# The formation energy of crystals that contain tantalum: finding a suitable crystal

The problem is to find which of 11 crystals that contain tantalum has a formation energy of −3.095 eV/atom, within 0.100 eV/atom. The formation energy is calculated with PBE in VASP, for one candidate at a time.

For each candidate, the mean nearest-neighbour distance has already been calculated. The table gives these values.

```
candidate            mean nearest-neighbour distance (Å)
TiTaSi2 (R-3m)                                    2.5495
Ta5WN6 (P-31m)                                    2.2303
ScTaS2 (P-6m2)                                    2.5086
LaTaO4 (I-4m2)                                    2.0518
TaAlN2 (P-6)                                      2.0337
Li5TaO5 (C2/m)                                    1.9735
Ta2S5 (P2/m)                                      2.3918
Ta3Nb4Ru7 (P4mm)                                  2.7194
LuScTa2O8 (Cm)                                    1.9632
SrLi2Ta2S7 (I4/mmm)                               2.4933
Ta2W2CN3 (Fmm2)                                   2.2122
```

Since earlier results for crystals that contain tantalum show that a larger mean nearest-neighbour distance mostly accompanies a higher formation energy, we let the mean nearest-neighbour distance guide the choice.

Starting with SrLi2Ta2S7, we obtain −1.120 eV/atom.

The result exceeds the target. We therefore turn to TaAlN2, whose mean nearest-neighbour distance is smaller at 2.0337 Å, and obtain −0.753 eV/atom.

For TaAlN2, the value moved away from the target rather than toward it. The mean nearest-neighbour distance is therefore not the only factor, and the search goes on. As the result is too high, we proceed to LuScTa2O8, whose mean nearest-neighbour distance of 1.9632 Å is smaller. The calculation gives −3.191 eV/atom.

This meets the requirement, and the search is complete after three runs.